The search covers 12 crystals that contain nickel, looking for a maximum atomic spin moment of 1.882 μB within 0.100 μB, and each candidate is calculated individually with PBEsol in FLEUR MaX-R8.1. Here are the values of density of states near the Fermi level for the candidates, all from earlier calculations:

```
candidate,structure,DOS within 0.2 eV of the Fermi level (states/eV per atom)
Mn2ZnNi4Si,R-3m,0.63
Mn2Ni3Ir3,P4mm,0.87
MnNi2Pt,R-3m,1.53
ZnNi3,Cu3Au type,1.04
Ni4N,Pm-3m,1.54
TiCo2Ni,P4/mmm,0.96
Fe3Ni4Pt,Pmmm,0.86
Fe2Ni2Pd5Si,P4/mmm,1.09
FeCoNi2B2,Fmm2,0.95
GdNi2,cubic Laves,0.50
Mn2ZnNi,P4/mmm,0.67
FeNi2Pt,R-3m,1.04
```

For crystals that contain nickel, earlier results show that the maximum atomic spin moment is mostly smaller where the density of states near the Fermi level is higher, so the search follows that trend.

Starting with ZnNi3, the calculation gives 0.424 μB. Being too low, this calls for a candidate with a density of states near the Fermi level that is lower. Mn2ZnNi, at 0.67 states/eV per atom, gives 3.141 μB. The last two results, joined by a straight line, suggest a density of states near the Fermi level of about 0.84 states/eV per atom. That makes Fe3Ni4Pt the next choice, with 0.86 states/eV per atom, and it returns 2.853 μB. Being too high, this calls for a candidate with a density of states near the Fermi level that is higher. TiCo2Ni, at 0.96 states/eV per atom, gives 0.881 μB. A linear estimate from the last two results points to a density of states near the Fermi level of roughly 0.91 states/eV per atom. The nearest remaining crystal is FeCoNi2B2 (0.95 states/eV per atom), and its result is 1.744 μB. As the result lies below the target, the search continues with Mn2Ni3Ir3, where the density of states near the Fermi level is lower at 0.87 states/eV per atom, and obtains 2.725 μB. Going by the results so far and the rule that guided the search, the crystal we want should have a density of states near the Fermi level somewhere between 0.87 states/eV per atom and 0.95 states/eV per atom, but none of the candidates still untried falls in that range. The closest result came from FeCoNi2B2, at 1.744 μB, so this is where the search ends after six runs.